The question is at which pressure the lattice parameter a of TaGeSnC (P3m1) comes to 3.3929 Å, within 0.0050 Å. It is settled by PBEsol calculations run in GPAW. Possible settings: 0, 2, 4 and 6 GPa only.

Starting at 2 GPa: 3.3648 Å.

Pressure usually shortens the lattice parameters. With the current value too low, that points to 0 GPa, which gives 3.3960 Å.

This is within the tolerance, so the search ends.

Interpolated between runs, the point of exactly 3.3929 Å lies near 0.20 GPa.